I looked for a crystal among 9 crystals of space group P4_2/mmc with a longitudinal speed of sound of 2.862 km/s, within 0.070 km/s, calculating the longitudinal speed of sound for one candidate at a time with r2SCAN in VASP.

Earlier calculations provide the volume per atom for each candidate, as listed in the following table.

| candidate | volume per atom (Å³) |
|---|---|
| PtS | 18.674 |
| SnSe | 30.226 |
| NiS | 15.604 |
| PdS | 18.840 |
| NiO | 9.692 |
| CuO | 10.788 |
| PdO | 12.537 |
| PtSe | 21.658 |
| AgO | 14.516 |

I picked the next candidate using a trend seen in earlier results for crystals of space group P4_2/mmc, where those with a larger volume per atom mostly have a lower longitudinal speed of sound.

For the first candidate, NiO, the calculation gives 6.785 km/s.

To bring the result down, I turned to SnSe, which has a larger volume per atom of 30.226 Å³. Its result is 2.845 km/s.

The search therefore ends here, with this crystal as the one sought.